I wanted to find, among 10 crystals that contain gallium, one with an effective electron mass of 0.603 mₑ give or take 0.010 mₑ. Each candidate was calculated in turn with PBEsol in VASP 6.6.1.

I collected the minimum direct gap of the candidates from earlier calculations in this table:

\begin{tabular}{lrr}
\hline
candidate & structure & minimum direct gap (eV) \\
\hline
YAl2GaN4 & Pmmm & 2.04 \\
GaAlN2 & P-6m2 & 1.87 \\
Al2GaB3N6 & Cm & 4.12 \\
Al2Ga2SbAsP2 & Cm & 0.51 \\
LiGaO2 & P4\_12\_12 & 3.29 \\
Zn2AlGa3O8 & R-3m & 2.92 \\
Al6GaInN8 & Pm & 2.45 \\
MgAlGa3CdO8 & R3m & 2.53 \\
Na2AlGaO4 & Pc & 3.43 \\
Ga3SbO6 & R3 & 2.02 \\
\hline
\end{tabular}

I chose the next candidate using a trend from earlier results: for crystals that contain gallium, a larger minimum direct gap mostly means a larger effective electron mass.

The first candidate is GaAlN2, and its effective electron mass comes out as 0.216 mₑ. To bring the value up, Al2GaB3N6 is chosen for its larger minimum direct gap (4.12 eV). Result: 0.597 mₑ. This is the one, and the search ends here.